We look for a crystal with a minimum direct gap of 0.46 eV, give or take 0.08 eV, among 14 crystals of space group P3m1. The calculations use r2SCAN+D4 in VASP and are done for one candidate at a time. Before the search, we gather the formation energy of each candidate from earlier calculations into a table.

| candidate | formation energy (eV/atom) |
|---|---|
| NaInCl4 | -1.3021 |
| Ga4TeSeS2 | -0.6271 |
| MgZn3Se4 | -0.9871 |
| Zn2BrN | -0.3545 |
| Zn2NCl | -0.4632 |
| NaInBr4 | -1.0937 |
| Al2SbAs | -0.3668 |
| MgZnO2 | -2.3353 |
| MgZn3S4 | -1.1861 |
| GaIn3Se4 | -0.6503 |
| MgCdO2 | -2.0452 |
| MgZn3Te4 | -0.6625 |
| Ga4Se3S | -0.7056 |
| GaTlS2 | -0.4841 |

We can be guided by a trend seen before in crystals of space group P3m1: those with a higher formation energy mostly have a smaller minimum direct gap.

For the first candidate, MgZn3Te4, we obtain a minimum direct gap of 1.90 eV. Since the value is too high, we look for a higher formation energy. Zn2BrN, at -0.3545 eV/atom, gives 0.44 eV. The result fits the target of 0.46 eV, so this is the crystal we wanted. In all, the search took two runs.